# Identifying a crystal with a prescribed lattice parameter c among crystals of space group P4_2nm that contain fluorine

Among 12 crystals of space group P4_2nm that contain fluorine, one with a lattice parameter c of 9.354 Å within 0.030 Å is sought. Candidates are calculated one after the other with PBE+U using VASP. Values of the mean atomic mass, available beforehand for every candidate, are collected in the table below.

| candidate | mean atomic mass (u) |
|---|---|
| InNiCuF6 | 39.0 |
| VCuAgF6 | 37.4 |
| VInCoF6 | 37.6 |
| AlFeAgF6 | 33.9 |
| NaMnPdF6 | 33.1 |
| LiMnCuF6 | 26.6 |
| NaCoNiF6 | 28.3 |
| NaMnAgF6 | 33.3 |
| LiCrCuF6 | 26.3 |
| CoNiCuF6 | 32.8 |
| LiFeCuF6 | 26.7 |
| NaFePdF6 | 33.2 |

As earlier results for crystals of space group P4_2nm that contain fluorine show, those with a higher mean atomic mass mostly have a larger lattice parameter c as well, and this relationship informs the order in which candidates are examined.

For NaFePdF6, the first crystal considered, the lattice parameter c comes out as 9.883 Å. To lower the result, a candidate with a lower mean atomic mass is selected, namely LiCrCuF6 (26.3 u). It yields 9.366 Å. The deviation from the target lies within the tolerance. This crystal is accordingly the one sought, found after two runs.